Question: at which biaxial strain in the (0001) plane does the in-plane stress of CuScO2 (P6_3/mmc) reach -2.729 GPa, within 0.400 GPa? Calculations with PBE in VASP 6.6.1 answer it. We can run at -1.6, -0.8, +0.8 and +1.6 % only.

A first run at +0.8 % yields 1.686 GPa.

More stretching needs more tensile stress. With the current value too high, the next setting is -0.8 %, which yields -1.799 GPa.

From the last two runs, a straight line points to about -1.23 %. Running at the nearest setting, -1.6 %, gives -3.692 GPa.

No setting meets the target -2.729 GPa. The neighbouring settings -1.6 % and -0.8 % bracket it without either result falling within tolerance, and -0.8 % comes closest with -1.799 GPa. Linear interpolation between them puts the target near -1.19 %.